### Target bulk modulus: candidates among crystals that contain sodium

We search 9 crystals that contain sodium for a bulk modulus of 19 GPa, allowing 3 GPa. The bulk modulus of each candidate is computed separately with r2SCAN+D3(BJ) in the unnamed code. Below is the mean nearest-neighbour distance of each candidate, as obtained in earlier calculations.

\begin{tabular}{lrr}
\hline
candidate & structure & mean nearest-neighbour distance (Å) \\
\hline
Na6CdBr8 & Fm-3m & 2.8717 \\
Na6CdI8 & Fm-3m & 3.1097 \\
Na3Li5Se4 & P-43m & 2.6806 \\
NaTaO3 & R-3 & 1.9962 \\
Na2TaNbO6 & R3 & 1.9868 \\
NaNbO3 & R-3 & 1.9768 \\
Na7LiSe4 & P-43m & 2.8479 \\
KNa2Cl3 & Immm & 2.8045 \\
NaScZn4N4 & P2/m & 2.0622 \\
\hline
\end{tabular}

Earlier results for crystals that contain sodium show that those with a larger mean nearest-neighbour distance mostly have a lower bulk modulus. This guides the choice of candidates.

The calculation for Na7LiSe4, the first candidate, yields a bulk modulus of 29 GPa. Since the value is above the target, we turn to Na6CdBr8, with a larger mean nearest-neighbour distance of 2.8717 Å. It returns 21 GPa. The result is close enough to 19 GPa, and this crystal completes the search.